Crystals that contain niobium: locating a target Debye temperature

Which of 13 crystals that contain niobium has a Debye temperature of 400 K, within 10 K? Candidates are calculated one after another with PET-OMat-S in UPET 0.3.1.

Known values of the mean nearest-neighbour distance from earlier calculations are collected for all candidates here.

<table>
<tr><th>candidate</th><th>structure</th><th>mean nearest-neighbour distance (Å)</th></tr>
<tr><td>TiNbWC2</td><td>R3m</td><td>2.15</td></tr>
<tr><td>NbW2Si5Sn</td><td>Cm</td><td>2.65</td></tr>
<tr><td>NbRuN</td><td>P4/nmm</td><td>2.11</td></tr>
<tr><td>TiTaNb2O8</td><td>Cm</td><td>1.94</td></tr>
<tr><td>Ti3Nb3SnSb</td><td>R3</td><td>2.71</td></tr>
<tr><td>Nb3Ir</td><td>Pm-3n</td><td>2.66</td></tr>
<tr><td>HfNb3O8</td><td>C2/m</td><td>2.07</td></tr>
<tr><td>TaNbN2</td><td>Fdd2</td><td>2.23</td></tr>
<tr><td>TaNbW2</td><td>F-43m</td><td>2.81</td></tr>
<tr><td>TiNbMo2</td><td>Imm2</td><td>2.72</td></tr>
<tr><td>TiNbCo4</td><td>Pmma</td><td>2.48</td></tr>
<tr><td>TaNb2P3</td><td>P2/m</td><td>2.50</td></tr>
<tr><td>Nb2MnCo3</td><td>P6_3/mmc</td><td>2.51</td></tr>
</table>

For crystals that contain niobium, earlier results show that the Debye temperature is mostly lower where the mean nearest-neighbour distance is larger. This rule guides which candidate comes next. Starting with TaNbW2 gives 273 K. Since the result falls short of the target, TiNbCo4 follows, its mean nearest-neighbour distance being smaller at 2.48 Å. The result is 506 K. The last two points, taken on a straight line, suggest a mean nearest-neighbour distance of about 2.63 Å. The best remaining match is NbW2Si5Sn, with 2.65 Å, and its result is 505 K. With the result too high, TiNbMo2 is chosen for its larger mean nearest-neighbour distance of 2.72 Å. It returns 321 K. From a linear estimate the target lies near a mean nearest-neighbour distance of 2.69 Å. Among the candidates left, Ti3Nb3SnSb at 2.71 Å is closest. It returns 278 K. Contrary to the rule of thumb, Ti3Nb3SnSb lands further from the target. Other factors besides mean nearest-neighbour distance play a part. With the result too low, Nb3Ir is chosen for its smaller mean nearest-neighbour distance of 2.66 Å. It returns 397 K. This crystal matches the target of 400 K and is the one that was looked for. The search ends after six runs.